Exercise: at which biaxial strain in the (0001) plane does the band gap of Zn3Cd2SeS4 (R3m) reach 0.65 eV, within 0.01 eV? We answer this with calculations using PBEsol in VASP. The allowed settings are -3.6, -2.4, -1.2 and 0 %. We cannot run a calculation at any other setting.

The first setting is 0 %. The value there is 0.72 eV. Since the first run sits at the end of the range and gives a value that is too high, only one direction is open. We try -2.4 %. This gives 0.57 eV. The last two runs define a straight line. On it, the target lies at roughly -1.1 %. The closest setting we can use is -1.2 %, which gives 0.66 eV. This is within the tolerance, so the search ends.